The minimum direct gap of BeSe (zinc blende) should come to 4.7 eV, within 0.1 eV. The question is which pressure achieves this. Runs with PBE in GPAW are used to find out. Relaxation of the structures was done first, with PBEsol. Only 0, 4, 8 and 12 GPa can be used. Other settings are not available for runs.

The search starts at 0 GPa. The result is 4.4 eV. Run one sat at the edge of the available settings. It came out too low. The remaining candidates all lie on one side. Next is 4 GPa. Its value is 4.7 eV. The target is met. The search ends here, after two runs.